Searching crystals that contain silver for a target mean nearest-neighbour distance

The search covers 11 crystals that contain silver. The goal is a mean nearest-neighbour distance within 0.0300 Å of 2.6831 Å, computed with PBEsol in the unnamed plane-wave code for one candidate after another.

The mean atomic mass of each candidate is already known:

| candidate | structure | mean atomic mass (u) |
|---|---|---|
| Ag2AuSn | P3m1 | 132.85 |
| CuAgCl2 | R-3m | 60.58 |
| AgW2 | I4/mmm | 158.52 |
| Li2CdAg | F-43m | 58.54 |
| Mn2FeAgO6 | R3 | 36.96 |
| LiAgCl2 | Pmmn | 46.43 |
| Li3Ag3AsP | P3m1 | 56.29 |
| LaAgO2 | P6_3/mmc | 69.69 |
| In3Ag5O4 | Cm | 78.98 |
| Ag4Bi4Se7S | R3m | 115.77 |
| Mg2GaAgTe4 | I-42m | 92.08 |

Earlier calculations on crystals that contain silver show mean atomic masses and mean nearest-neighbour distances rising mostly together: a higher mean atomic mass tends to come with a larger mean nearest-neighbour distance. The search relies on this.

The search starts with LiAgCl2, which yields 2.5679 Å. The last result is below the target, so CuAgCl2 follows, whose mean atomic mass of 60.58 u is higher. It yields 2.5551 Å. The result for CuAgCl2 moved away from the target, against the rule of thumb, so the mean atomic mass is not all that counts. The search continues. To raise the value, the next choice has a higher mean atomic mass: In3Ag5O4, with 78.98 u, giving 2.0857 Å. Contrary to what its mean atomic mass suggests, the value for In3Ag5O4 moved away from the target. Factors other than the mean atomic mass matter, and the search goes on. Since the value falls short of the target, we pick AgW2, with a higher mean atomic mass of 158.52 u. Its result is 2.6654 Å. AgW2 meets the target with 2.6654 Å, after four runs.